**LaZn (CsCl type): solving for the pressure at a wanted bulk modulus**

For LaZn (CsCl type), I searched for the pressure that gives a bulk modulus of 76.4 GPa within 1.0 GPa, using PBEsol in VASP 6.6.1. Only 0, 2, 4 and 6 GPa can be run, and nothing in between.

The initial calculation at 0 GPa gives 53.3 GPa.
Result of the first run is too low, and it was taken at the outermost setting. The search therefore continues on the only side left, with 2 GPa, giving 61.0 GPa.
A straight line through the last two runs hits the target at about 6.0 GPa. The nearest available setting is 6 GPa, which gives 75.9 GPa.
That is close enough to 76.4 GPa to be within the tolerance, so no further runs are needed.